Our question is this: which pressure brings the lattice parameter a of Ta2NbSi6 (C222) to 4.7383 Å, to within 0.0030 Å? To find out, we run calculations with PBE in VASP 6.6.1. One practical point before we go on: calculations can be done only at 0, 2.5, 5 and 7.5 GPa.

The first run, at 2.5 GPa, gives 4.7832 Å. The current result is too high. We can use what we know, namely that pressure usually shortens the lattice parameters, to pick 7.5 GPa as the next setting. It gives 4.7399 Å. Good, that lies within the tolerance of the target value. The search ends here.